This search aimed to find the biaxial strain in the (001) plane that brings the in-plane stress of ZnCdO2 (P-4m2) to 0.9 GPa, within 0.2 GPa. All runs used PBEsol in VASP. Runs were only possible at -2.4, -1.2, +1.2 and +2.4 %.

We started at −2.4 %, which gave −1.8 GPa. Because more stretching needs more tensile stress and the last result was too low, the next setting followed directly: −1.2 %. Its run gave −0.8 GPa. A linear estimate from the last two runs gave about +0.8 %. At +1.2 %, the nearest available setting, the result was 0.8 GPa. That result met the target of 0.9 GPa, and no further runs were made.

The table below lists every run in the order it was carried out.

| strain (%) | in-plane stress (GPa) |
|---|---|
| −2.4 | −1.8 |
| −1.2 | −0.8 |
| 1.2 | 0.8 |